Problem: from 10 crystals of three elements, find a crystal with a mean nearest-neighbour distance of 1.91 Å (tolerance 0.03 Å). The mean nearest-neighbour distance is computed with TPSS in VASP for one candidate at a time.

The mean atomic mass of each candidate is known beforehand. The values are:

```
candidate  structure  mean atomic mass (u)
CaZrAs2         R-3m                  70.3
Al5InN6         P3m1                  27.8
HfCo2Si2      I4/mmm                  70.5
Mg2SnO4       spinel                  33.0
V4CN3          Pm-3m                  32.2
LaAl2Ge2       P-3m1                  67.6
KNbO3           P4mm                  36.0
GaInN2          R-3m                  53.1
Ta2NbN3          P-6                  82.8
Ru3WSi2       P4/mmm                  90.5
```

For crystals of three elements, earlier results indicate that a higher mean atomic mass mostly goes with a larger mean nearest-neighbour distance. The search uses this relation.

The first candidate is Ru3WSi2. Its mean nearest-neighbour distance comes out as 2.53 Å. Since the value exceeds the target, we turn to a crystal with a lower mean atomic mass, KNbO3 (36.0 u). Its result is 2.13 Å. The value is too high. Moving to a lower mean atomic mass, we calculate Al5InN6, whose mean atomic mass is 27.8 u, and obtain 1.91 Å. Its result lies within the tolerance, so this is the crystal that was looked for.